Calculations with optPBE-vdW, performed in VASP 6.6.1, are used to find the biaxial strain in the (100) plane that brings the strain normal to the plane of NbAlO4 (P2_12_12) to 1.061 % within 0.100 %. Only the settings -1, -0.5, +0.5 and +1 % could be sampled in the runs.

The first calculation, at −0.5 %, gives 0.498 %.

Because a crystal that is stretched in a plane usually gets thinner across it, and the current value is too low, the search was moved to −1 %. There, 1.008 % was obtained. The result therefore agrees with the target of 1.061 % within the tolerance, so no further runs were made. In total, two runs were required.